Matching a target density of W3MoO12 (Pmm2) through adjustment of the biaxial strain in the (001) plane

The aim is to determine the biaxial strain in the (001) plane at which the density of W3MoO12 (Pmm2) reaches 6.02 g/cm³ to within 0.01 g/cm³. The question is addressed through calculations with PBE in VASP 6.6.1. Runs were possible at 0, +0.75, +1.5 and +2.25 % only, and the discussion below is confined to these settings.

At 0 %, the initial calculation yields a value of 6.06 g/cm³.

At +0.75 %, the calculation gives 6.02 g/cm³. This setting was selected because the preceding value was too high and because stretching a crystal usually lowers its density. The deviation from the target is within the tolerance. The search is accordingly complete after two runs.